Which of 14 films with (100) faces that contain arsenic has a surface energy of 0.477 J/m², within 0.040 J/m²? The surface energy is calculated with PBE in VASP, one candidate at a time.

Values of the mean nearest-neighbour distance are available for all candidates from earlier calculations. They are set out in the following table.

\begin{tabular}{lrrr}
\hline
candidate & crystal structure & film & mean nearest-neighbour distance (Å) \\
\hline
GaIn4As5(100) & Imm2 & 6.5 Å & 2.60 \\
In5As4P(100) & I-4m2 & 6.5 Å & 2.64 \\
Al2GaAs2P(100) & I-4m2 & 8.0 Å & 2.41 \\
Cs2ZrAsP(100) & Immm & 10.3 Å & 2.92 \\
In3Sb2As(100) & I-4m2 & 4.6 Å & 2.74 \\
AlGa4SbAs4(100) & Imm2 & 6.2 Å & 2.51 \\
Al2GaAs2N(100) & Imm2 & 3.8 Å & 2.04 \\
ZrCuSiAs(100) & P4/nmm & 7.3 Å & 2.51 \\
In5Sb3As2(100) & I-4m2 & 4.6 Å & 2.72 \\
GaNi2As(100) & Pmn2\_1 & 5.2 Å & 2.33 \\
AlIn2AsP2(100) & Imm2 & 6.2 Å & 2.45 \\
LaNiIrAs2(100) & P4/nmm & 8.7 Å & 2.52 \\
BaNiCuAs2(100) & I-4m2 & 4.2 Å & 2.49 \\
Ga5AsP4(100) & Imm2 & 3.9 Å & 2.32 \\
\hline
\end{tabular}

In earlier results for films with (100) faces that contain arsenic, the mean nearest-neighbour distance and the surface energy mostly change in opposite directions: a larger mean nearest-neighbour distance is accompanied by a lower surface energy. The choice of candidates follows this trend.

For In5Sb3As2(100), the first candidate, a surface energy of 0.310 J/m² is calculated. The value falls short of the target. Next, In5As4P(100) is chosen for its smaller mean nearest-neighbour distance (2.64 Å), and 0.506 J/m² is obtained. This crystal is accordingly taken as the one that was looked for, and no further crystals are examined.